For Tl3AsSe3 (R3m), the share of Se replaced by S is sought that gives a density of 7.813 g/cm³, with a tolerance of 0.030 g/cm³. All runs use PBEsol in Quantum ESPRESSO 7.5. No setting other than 0, 33.3, 66.7 and 100 % can be used in the runs.

An initial run at 33.3 % returns 7.752 g/cm³. This is too low. As the direction is not yet known, a second run is made at 100 %, giving 7.284 g/cm³.

Wrong direction. A run on the opposite side, at 0 %, returns 7.925 g/cm³. At this point the search stops without success. The results for the adjacent settings 0 % and 33.3 % lie on either side of the target of 7.813 g/cm³, but neither is within the tolerance. Setting 33.3 % is the closer, with 7.752 g/cm³. Drawing a straight line between the two results gives about 22 % for the target.